The goal is a density of 12.42 g/cm³, within 0.03 g/cm³, for Hf2Ge (I4/mcm), and the setting we vary is the biaxial strain in the (001) plane. All runs use MACE-MPA-0 in MACE. Only the settings -2, -1, 0, +1 and +2 % are available for runs, so the search is limited to these.

A first run at 0 % comes out at 12.28 g/cm³. Our current value is too low. Physics points the way here: stretching a crystal usually lowers its density. Following that, we moved to -2 % and obtained 12.59 g/cm³.

Fitting a straight line through the two most recent results gives about -0.9 %, and the nearest setting, -1 %, yields 12.44 g/cm³. The result is within the tolerance, which completes the search after three runs.

The runs discussed so far are summarised below, from first to last.

| strain (%) | density (g/cm³) |
|---|---|
| 0 | 12.28 |
| -2 | 12.59 |
| -1 | 12.44 |